Setting the volume per atom of InSb (wurtzite) through the strain along [1-100] under uniaxial stress

For InSb (wurtzite), find the strain along [1-100] under uniaxial stress that gives a volume per atom of 35.974 Å³, within 0.020 Å³. Method PBE+D3, program CP2K. Only 0, +0.8, +1.6 and +2.4 % are available as settings.

First run at 0 %: 35.906 Å³. The result so far is too low, and stretching a crystal usually gives it more volume. +1.6 % is therefore next and gives 36.163 Å³.

Since the target falls between 0 % and +1.6 %, +0.8 % is tried. It gives 36.029 Å³. Between 0 % and +0.8 % the result crosses the target of 35.974 Å³, but both miss the tolerance, and there is no setting between them. Best result: 36.029 Å³, for +0.8 %. A straight line between the two reaches the target near +0.44 %.